This search covers 14 films with (010) faces and targets a minimum direct gap of 1.811 eV within 0.100 eV. The minimum direct gap is calculated for each candidate in turn, with PBE in CP2K. We start from the mean nearest-neighbour distance of the candidates, as found in earlier calculations.

| candidate | crystal structure | film | mean nearest-neighbour distance (Å) |
|---|---|---|---|
| BaCaSn2S4(010) | – | 12 Å, Ca at the surface | 2.699 |
| ZnSnAsP(010) | Cc | 12.3 Å | 2.457 |
| CdGeSnO4(010) | – | 10 Å, Ge at the surface | 2.109 |
| SnS(010) | Pnma | 8.1 Å | 2.582 |
| HfO2(010) | Pca2_1 | 15.2 Å | 2.050 |
| SiGeO4(010) | Cmmm | 12.3 Å | 1.816 |
| Ca2ClF3(010) | – | 8 Å, Cl at the surface | 2.350 |
| Cd2SnO4(010) | – | 10 Å, Cd at the surface | 2.136 |
| PbCO3(010) | Pnma | 10.5 Å | 1.548 |
| Sc2GaN3(010) | Immm | 6.7 Å | 2.190 |
| KYC4(010) | C2/m | 5.8 Å | 1.744 |
| Ta2O5(010) | Cmmm | 12.9 Å | 1.928 |
| ScAlGaN3(010) | Imm2 | 6.6 Å | 2.091 |
| Ge2TeS(010) | Cm | 16.1 Å | 2.530 |

Earlier results for films with (010) faces show that those with a larger mean nearest-neighbour distance mostly have a smaller minimum direct gap, which guides our choice among them.

HfO2(010) comes first, and its minimum direct gap is 3.770 eV. To bring the value down, the search moves to a larger mean nearest-neighbour distance and takes BaCaSn2S4(010) (2.699 Å), which gives 1.853 eV. With this result the crystal meets the target of 1.811 eV, and we stop after two runs.